This section describes a search for the biaxial strain in the (11-20) plane that brings the mean nearest-neighbour distance of Zn (hcp) to 2.5906 Å, within 0.0010 Å. All runs use PBEsol in VASP. Calculations are available only at the following settings: 0, +0.75, +1.5 and +2.25 %.

Starting at 0 %, the value obtained is 2.6136 Å. With the first run placed at the limit of the range and its value above the target, the choice of direction is fixed. The workflow proceeds to +0.75 %, for which the result is 2.6064 Å. From the last two points, a linear estimate puts the target at roughly +2.40 %. Using +2.25 %, the nearest available setting, the calculation gives 2.5910 Å. This value agrees with the target of 2.5906 Å within the tolerance, so no further run is required.